This memo reports a search among 14 crystals that contain tungsten for one with a density of 6.863 g/cm³, to within 0.400 g/cm³. Candidates are calculated one after another with PET-OMAD-S using UPET.

Already available for all candidates is the mean atomic mass, shown below.

```
candidate        mean atomic mass (u)
WMoO6 (Fm-3m)                      47
WMo2 (Fmmm)                       125
WSnO4 (P4/mmm)                     61
HfWC2 (Imma)                       97
Ta3V2WC6 (P-6)                     75
WO3 (Im-3)                         58
Ta2WMo2 (C2/m)                    148
Ta2W3N5 (P-6m2)                    98
W5Mo4 (P-3m1)                     145
W3Mo4 (R3m)                       134
W2MoS8O (Cmmm)                     61
HfVWC2 (R3m)                       87
WMo2O9 (P-3m1)                     43
W2SO9 (Cmmm)                       45
```

As earlier results for crystals that contain tungsten show, a higher mean atomic mass usually means a higher density. Candidates are chosen with this in mind.

First up is WMo2, at 13.447 g/cm³. Next, WSnO4, picked for its lower mean atomic mass of 61 u because the last value was too high. It returns 9.674 g/cm³. Too high. Moving to a lower mean atomic mass, the next candidate is WMo2O9 (43 u), which gives 5.257 g/cm³. From the last two results, a linear estimate calls for a mean atomic mass of roughly 50 u. Next is WMoO6, with 47 u, returning 5.689 g/cm³. Since the result falls short, WO3 is chosen for its higher mean atomic mass of 58 u. Result: 6.989 g/cm³. Since this crystal fits, the search stops after five runs.